## Screening crystals that contain niobium for a target formation energy

Here is how I searched 12 crystals that contain niobium for a formation energy of 0.219 eV/atom, within 0.050 eV/atom. The runs used r2SCAN in the unnamed plane-wave code, one candidate at a time.

The table lists the volume per atom of every candidate. These values come from earlier calculations.

| candidate | structure | volume per atom (Å³) |
|---|---|---|
| TiNbMo2 | C2/m | 16.3 |
| TaNbIn2O8 | P2 | 12.1 |
| NbCrW2N4 | P3m1 | 9.8 |
| NbNiSi | half-Heusler | 15.0 |
| NbMo3 | Fm-3m | 16.1 |
| Ta2Nb4C3 | P-3m1 | 14.0 |
| Nb4SeS3 | P-6m2 | 16.2 |
| NbN | P-62m | 11.5 |
| NbWSi3Ge | P4mm | 14.4 |
| HfNb2C | P6_3/mmc | 16.2 |
| LiZrNbCu | Pmm2 | 16.4 |
| Nb3AlCu2 | P4/mmm | 15.4 |

I chose by volume per atom. In earlier results for crystals that contain niobium, crystals with a larger volume per atom mostly have a higher formation energy.

TiNbMo2 came first, with a result of -0.067 eV/atom.

That falls short. A crystal with a larger volume per atom should help, so I ran LiZrNbCu, whose volume per atom is 16.4 Å³. It gave 0.223 eV/atom.

That matches 0.219 eV/atom within the tolerance. This is the one. It took two runs.